Using rSCAN in GPAW 26.7.0, I search for the pressure that gives GaAlN2 (R-3m) a minimum direct gap of 3.91 eV, with a tolerance of 0.02 eV. For the structures, I used the result of a relaxation with PBEsol done before these runs. Runs are possible at 0, 3, 6 and 12 GPa, and at no settings outside this list.

My first run is at 6 GPa and gives 3.71 eV. Since the result is too low and one point does not show the direction, I add a run at 0 GPa. It yields 3.49 eV. A linear estimate from the last two runs puts the target near 11.5 GPa, so I run at 12 GPa, the closest setting available. It gives 3.91 eV. The search is complete after three runs, as the result falls within the tolerance.